Which strain along [0001] under uniaxial stress gives YCuO2 (P6_3/mmc) a minimum direct gap of 4.072 eV, within 0.005 eV? Runs with HSE06 in the unnamed code settle it. Runs can be done only at -1.6, -0.8, 0, +0.8 and +1.6 %.

The first run, at -1.6 %, gives 4.016 eV.

An extreme setting was tried first. Its result falls short of the target, which leaves settings on one side only. Next: 0 %, with 4.071 eV.

That meets the target 4.072 eV within the tolerance. Search complete after two runs.